Here the question is which of 9 crystals of space group P-43m reaches a band gap of 2.126 eV, within 0.060 eV. The candidates are calculated with B3LYP in VASP 6.6.1, one at a time. These calculations start from structures that had been relaxed with PBE, not with the method used for the values themselves.

Each candidate's mean atomic mass is known in advance. The values are as follows.

| candidate | mean atomic mass (u) |
|---|---|
| GaIn3N4 | 58.8 |
| CuAg3I4 | 111.8 |
| ZnCd3S4 | 66.4 |
| Si5Ge3 | 44.8 |
| Na3CuI4 | 80.0 |
| ZnCd3O4 | 58.3 |
| Si3Ge5 | 55.9 |
| Zn3CdTe4 | 102.4 |
| Ga3InAs4 | 78.0 |

The choice is guided by earlier results for crystals of space group P-43m. In these, a higher mean atomic mass mostly comes with a larger band gap. The first candidate is CuAg3I4, with a band gap of 2.726 eV. This is too high, so a crystal with a lower mean atomic mass comes next: Zn3CdTe4, with 102.4 u. It gives 2.103 eV. This crystal therefore meets the target, and the search stops after two runs.